### Adjustment of biaxial strain in the (11-20) plane to set the Fermi velocity of MnFe3 (R-3m)

Target: Fermi velocity of MnFe3 (R-3m) equal to 2.745 ×10⁵ m/s ± 0.007 ×10⁵ m/s, varying the biaxial strain in the (11-20) plane. Method: PBEsol, run in GPAW. Runs can be performed at -1, -0.5, 0, +0.5 and +1 %, and at no other setting.

Starting at 0 %, the result is 2.729 ×10⁵ m/s. Since the result lies below the target and one run fixes no direction, a further run is made at +0.5 %. It yields 2.692 ×10⁵ m/s. The last step went the wrong way, so the next run is at −1 %, on the other side. It gives 2.802 ×10⁵ m/s. The results at −1 % and 0 % lie on either side of the target. A run at −0.5 %, between them, gives 2.764 ×10⁵ m/s. The search ends without a setting within the tolerance. The neighbouring settings −0.5 % and 0 % give results on either side of 2.745 ×10⁵ m/s. The nearest result is that of 0 %, 2.729 ×10⁵ m/s. A straight line between the two results gives the target at approximately −0.23 %.

The following table lists each run described above, in the order performed.

```
strain (%)  mean Fermi velocity (×10⁵ m/s)
0                                    2.729
0.5                                  2.692
−1                                   2.802
−0.5                                 2.764
```